Using CP2K 2026.2 and optB88-vdW, the mean nearest-neighbour distance is calculated for candidates from a set of 13 crystals of three elements, one at a time, until a value within 0.03 Å of 2.83 Å is found. Each candidate is listed with its mean atomic mass, which does not need to be calculated.

```
candidate	mean atomic mass (u)
Y4Sb2S3 (P-6m2)	77.26
Ca3BiN (Pm-3m)	68.64
AuSbF4 (Cmmm)	65.79
Hf3GeO8 (P2/m)	61.34
GePb4C5 (R3m)	96.15
ZrHfN2 (P-6m2)	74.43
In3Pt2Sn (R3m)	142.22
Zn2NiPd (Pmmm)	73.97
ReMoTe4 (Cm)	132.09
ZrWS4 (P2/m)	67.22
Sr2TiO4 (I4/mmm)	41.01
ZrSn3S8 (C2/m)	58.65
ZrSeS (P-3m1)	67.42
```

Selection rule, valid for crystals of three elements: a higher mean atomic mass mostly indicates a larger mean nearest-neighbour distance, according to earlier results. The first candidate is GePb4C5. Its mean nearest-neighbour distance is 2.20 Å. Below target. Selecting a higher mean atomic mass: In3Pt2Sn, mean atomic mass 142.22 u, result 2.82 Å. This crystal meets the criterion, which concludes the search.